We searched 14 crystals of two elements for a density of 4.58 g/cm³ (tolerance 0.30 g/cm³), calculating one candidate after another with PBE in VASP. Each candidate's mean atomic mass, already known, is given below.

| candidate | structure | mean atomic mass (u) |
|---|---|---|
| Sn4H | P-43m | 95.2 |
| SeO | P4/mmm | 47.5 |
| TiSn | Cm | 83.3 |
| CaF | zinc blende | 29.5 |
| SbP | zinc blende | 76.4 |
| Cd3N2 | P-6m2 | 73.0 |
| Tl2As3 | R-3m | 126.7 |
| LiRe3 | Fm-3m | 141.4 |
| Zr2S3 | Cm | 55.7 |
| Ta4Sb | I4/mmm | 169.1 |
| Si5Ge | P-62m | 35.5 |
| GeAs4 | Cmm2 | 74.5 |
| ReF2 | fluorite | 74.7 |
| TaI | P6/mmm | 153.9 |

For crystals of two elements, earlier results show that a higher mean atomic mass mostly goes with a higher density. The choice of candidate follows this.

For Tl2As3, the first candidate, the density is 7.89 g/cm³. Above the target, hence a lower mean atomic mass: TiSn, with 83.3 u, gives 6.95 g/cm³. The value is too high, so the next candidate, Zr2S3, has a lower mean atomic mass (55.7 u). It yields 4.70 g/cm³. This meets the target of 4.58 g/cm³, so it is the crystal in question.